# Exercise: screening films with (111) faces by ionisation energy

Problem: among 10 films with (111) faces, find one with an ionisation energy within 0.200 eV of 7.698 eV. Method: HSE06@PBE, in GPAW, calculating one candidate after another. A relaxation with PBE preceded these calculations and provided the crystal structures. For each candidate, the band gap is available from earlier calculations, as listed here.

```
candidate	crystal structure	film	band gap (eV)
RbNaS(111)	–	9 Å, Na at the surface	2.5
Cd3Cl2F4(111)	–	10 Å, Cl at the surface	4.1
Mg2Ge(111)	antifluorite	3.7 Å	1.1
C(111)	diamond	18.6 Å, H-capped	3.3
CsRbS(111)	–	9 Å, Cs at the surface	2.4
CaF2(111)	–	13 Å, F at the surface	8.7
Cd3Br2F4(111)	–	10 Å, Br at the surface	3.1
Cs2PbCl6(111)	Fm-3m	12.5 Å	2.7
Si4Cl(111)	–	13 Å, H-capped, Cl at the surface	1.5
Tl2SnCl6(111)	Fm-3m	11.9 Å	3.8
```

For films with (111) faces, earlier results suggest that the ionisation energy tends to be higher when the band gap is larger. We let this guide the search.

We start with C(111). The calculation gives 3.967 eV. The result is below the target. The next candidate should have a larger band gap, so we take CaF2(111) (8.7 eV) and obtain 9.862 eV. The result is above the target. The next candidate should have a smaller band gap, so we take Cd3Cl2F4(111) (4.1 eV) and obtain 9.164 eV. Too high. We therefore choose Tl2SnCl6(111), whose band gap is smaller (3.8 eV), and find 8.260 eV. After four runs, the search ends without finding the crystal. The rule we followed and the values already computed point to a band gap somewhere between 3.3 eV and 3.8 eV. None of the remaining candidates lies in that window. Of all the results, that of Tl2SnCl6(111) came closest, at 8.260 eV.